This search targets a mean nearest-neighbour distance of 1.832 Å, within 0.001 Å, for MgSiN2 (Pna2_1). The variable is the biaxial strain in the (010) plane, and r2SCAN calculations in the unnamed plane-wave code supply each value. Runs are available at -1, 0, +1 and +2 % and at no other settings.

At 0 %, the first calculation yields 1.822 Å.

The value so far is too low. Since stretching a crystal usually moves its atoms apart, the search moves to +1 %, which gives 1.827 Å.

A straight line through the last two runs reaches the target at about +2.0 %. The nearest available setting is +2 %, and it gives 1.832 Å.

The value now falls within the tolerance, which ends the search after three runs.